## Biaxial strain in the (100) plane as a control on the minimum direct gap of Ge2Bi2Te5 (Cm)

We sought the biaxial strain in the (100) plane at which the minimum direct gap of Ge2Bi2Te5 (Cm) reached 0.334 eV to within 0.006 eV, using LDA calculations in GPAW. The structures had been relaxed beforehand with HSE06. The available runs covered -0.8, 0, +0.8 and +1.6 % and no other settings.

At 0 %, the first result was 0.354 eV.
The value was above the target, and the direction was not yet known, so we tried +1.6 % next. This gave 0.299 eV.
A linear estimate from the last two runs put the target near +0.58 %, so we ran at +0.8 %, the closest setting available. It gave 0.322 eV.
No setting met the tolerance. The target of 0.334 eV lay between the results for 0 % and +0.8 %, which are neighbouring settings, but neither was close enough. The closest was +0.8 %, at 0.322 eV, and a straight line between the two results reached the target at about +0.50 %.